Goal: find the biaxial strain in the (0001) plane at which the density of MgCdSn2O6 (R3) reaches 6.43 g/cm³, within 0.01 g/cm³. Calculated with PBEsol in VASP. Settings are limited to -2, -1, 0, +1 and +2 %. Other values cannot be run.

First run at +1 %: 6.36 g/cm³. −1 % is next, because stretching a crystal usually lowers its density and the value so far is too low. It gives 6.50 g/cm³. By a straight line through the last two points, the target lies at about 0.0 %. The run at 0 %, the closest setting available, gives 6.43 g/cm³. The result is within the tolerance. The search is finished after three runs.

All runs so far, in the order they were made:

```json
[
  {"strain (%)": 1, "density (g/cm³)": 6.36},
  {"strain (%)": -1, "density (g/cm³)": 6.50},
  {"strain (%)": 0, "density (g/cm³)": 6.43}
]
```